At which share of Sb replaced by As does Al3GaIn2Sb6 (Cm) reach a density of 4.700 g/cm³, within 0.010 g/cm³? This is answered with r2SCAN calculations in VASP. Only the settings 0, 16.7, 66.7, 83.3 and 100 % are available for calculation.

At 0 %, the first run yields 4.926 g/cm³. A value that is too high at the end of the range leaves only one direction open. This was the case for the first run. The next run used 66.7 %. The calculation gave 4.792 g/cm³. The last step went the right way but not far enough. The next run, further on at 83.3 %, gives 4.735 g/cm³. Drawing a straight line through the last two runs gives about 93 %. At 100 %, the nearest available setting, the result is 4.671 g/cm³. Between 83.3 % and 100 % there is no further setting to try. The results for these two settings enclose the target of 4.700 g/cm³. Neither is close enough to it. The best available choice is 100 %, which gives 4.671 g/cm³. A linear estimate puts the target at about 92 %.